Band gap of Rb2IBr (P4/mmm) as a function of thickness of a film with (110) faces

This section describes a search for the thickness of a film with (110) faces that brings the band gap of Rb2IBr (P4/mmm) to 4.115 eV, within a tolerance of 0.006 eV. All runs used PBEsol in VASP. Only the settings 7.1, 10.6, 14.2 and 17.7 Å are accessible in these calculations.

At 17.7 Å, the first calculation yields 3.985 eV. Because the first run was made at an extreme setting and its value came out too low, the search can move in one direction only. With 10.6 Å, the result is 4.029 eV. This moved toward the target but fell short of it. Going further, to 7.1 Å, gives 4.114 eV. With this, the target of 4.115 eV is met within the tolerance, and the search is finished after three runs.